**Finding the biaxial strain in the (11-20) plane that gives Ni6AuHg (P-6m2) the wanted mean nearest-neighbour distance**

Our goal here: a mean nearest-neighbour distance of 2.488 Å for Ni6AuHg (P-6m2), within 0.001 Å, by choosing the right biaxial strain in the (11-20) plane. All runs are done with PBEsol in VASP 6.6.1. You can pick from 0, +0.75, +1.5 and +2.25 %, and no other settings are possible for the runs.

Starting at 0 %, we obtain 2.496 Å. The first run, at the outermost setting, gave a value that is too high. With that, the search can only move in one direction. Next comes +0.75 %, with a result of 2.493 Å.

A linear estimate from the last two runs points to about +2.00 %. We take +2.25 %, the closest available setting, and get 2.488 Å. That is close enough to 2.488 Å, and the search ends after three runs.